Goal: a formation energy of -0.31 eV/atom, with a tolerance of 0.03 eV/atom. Candidates: 9 crystals that contain zinc. Method: rVV10 in VASP, one crystal per run. Earlier calculations give the mean nearest-neighbour distance of each candidate:

| candidate | mean nearest-neighbour distance (Å) |
|---|---|
| ZnS (zinc blende) | 2.36 |
| ZnCuO2 (P4mm) | 1.99 |
| ZnFeO2 (P4mm) | 2.00 |
| ZnSiSe3 (R-3) | 2.44 |
| ZnS (P3m1) | 2.36 |
| ZnAl2P2I2 (R3m) | 2.57 |
| ZnPbTeSe (R3m) | 2.74 |
| ZnS (wurtzite) | 2.36 |
| ZnCoTe2 (P-4m2) | 2.67 |

Earlier results for crystals that contain zinc show that a larger mean nearest-neighbour distance mostly goes with a higher formation energy. This guides the choice.

To begin, ZnFeO2 was calculated. It gives -1.02 eV/atom.

Below target, so ZnSiSe3 is chosen for its larger mean nearest-neighbour distance of 2.44 Å. It yields -0.31 eV/atom.

Done in two runs: this crystal is the one that was looked for.